The question here is at which thickness of a film with (11-20) faces the work function of TaN (WC type) reaches 4.20 eV, within 0.01 eV. We'll answer it with PBE calculations in CP2K 2026.2. For the structures, we started from ones relaxed with PBEsol. We can only run it at 4.4, 5.9, 7.3 and 8.8 Å, so those are the settings to pick from.

At 5.9 Å, the result is 4.41 eV. We're over the target. To see which way things go, we try 4.4 Å, and that gives 4.20 eV. That's within the tolerance of the target, so we can stop here.